The biaxial strain in the (001) plane is sought at which the band gap of La4Y2O9 (C2/m) comes to 3.699 eV (tolerance 0.006 eV). Method: PBE in CP2K. The geometries come from an earlier relaxation with r2SCAN. The calculations can be run at -2.25, -1.5, -0.75 and 0 % and at no other setting.

The first run, at −1.5 %, gives 3.745 eV. Too high, so a probe at −2.25 % follows and gives 3.697 eV. This matches 3.699 eV within the tolerance. The search ends after two runs. Exactly 3.699 eV would need about −2.219 %, by interpolation between runs.